## Progress on finding the biaxial strain in the (11-20) plane that gives Si (P6_3/mmc) the wanted band gap

For Si (P6_3/mmc) we set out to find the biaxial strain in the (11-20) plane at which its band gap reaches 0.3 eV, within 0.1 eV, by calculation with HSEsol in VASP. Structural relaxation had already been carried out with r2SCAN before these values were calculated. Only the settings -3.6, -2.4, -1.2 and 0 % were available for runs, and no values between them have been computed.

We began at 0 % and obtained 0.9 eV.

Since the first result was too high and had come from a setting at the edge of the range, every remaining candidate lay on a single side of it. The search moved to −1.2 %, and this run gave 0.6 eV.

A straight line through the last two runs reaches the target at about −2.4 %. The nearest available setting is −2.4 %, and the run there gave 0.3 eV.

This lies within the tolerance, so the search ended here after three runs.